### Tuning the Fermi velocity of KPrH2 (P-3m1) by pressure

At which pressure does the Fermi velocity of KPrH2 (P-3m1) come to 3.226 ×10⁵ m/s, within 0.010 ×10⁵ m/s? We answer this with calculations using PBEsol+U+D4 in the unnamed code. Before these calculations, we relax the crystal structures with PBEsol. We restrict the calculations to the settings 0, 1.5, 3 and 4.5 GPa, since the setup admits no others.

At 0 GPa, the first calculation yields 3.146 ×10⁵ m/s. The value from the first run is too low. That run used an extreme setting, so the search moves to the one side left open and tries 1.5 GPa. The result is 3.221 ×10⁵ m/s. The result meets the target of 3.226 ×10⁵ m/s within the tolerance, so the search stops here.